Tuning the density of NbMoN2 (P-3m1) by varying the biaxial strain in the (0001) plane

We look for the biaxial strain in the (0001) plane that brings the density of NbMoN2 (P-3m1) to 8.39 g/cm³, with a tolerance of 0.02 g/cm³, using PBE calculations in VASP. The set of available settings is limited to -0.8, 0, +0.8 and +1.6 %.

We start at −0.8 %, which gives 8.71 g/cm³. The current value is too high, and stretching a crystal usually lowers its density. This points towards +0.8 %, where the result is 8.49 g/cm³.

A linear estimate from the last two runs puts the target at about +1.53 %. The nearest setting we can use is +1.6 %, giving 8.39 g/cm³. This meets the target: at +1.6 %, the result is 8.39 g/cm³. The search took three runs.

Below is a summary of all the runs, kept in the order in which they were made.

| strain (%) | density (g/cm³) |
|---|---|
| −0.8 | 8.71 |
| 0.8 | 8.49 |
| 1.6 | 8.39 |